## Finding the biaxial strain in the plane normal to [111] that gives MgSe (rock salt) a chosen shortest interatomic distance

Goal: a shortest interatomic distance of 2.698 Å for MgSe (rock salt), within 0.003 Å, by choosing the biaxial strain in the plane normal to [111]. Method: LDA, run in the unnamed plane-wave code. Only the settings -2.5, -1.67, -1.25, -0.83, 0, +1.25, +2.08 and +2.5 % are open to us.

The search starts at +1.25 %, which gives 2.712 Å. So far the value is too high. We know that stretching a crystal usually moves its atoms apart. The search therefore moves to -0.83 %. The result is 2.685 Å.

Fitting a straight line to the last two runs gives about +0.17 %. So the next run is at 0 %. It gives 2.696 Å. The target was 2.698 Å. This result lies within the tolerance, so we stop after three runs.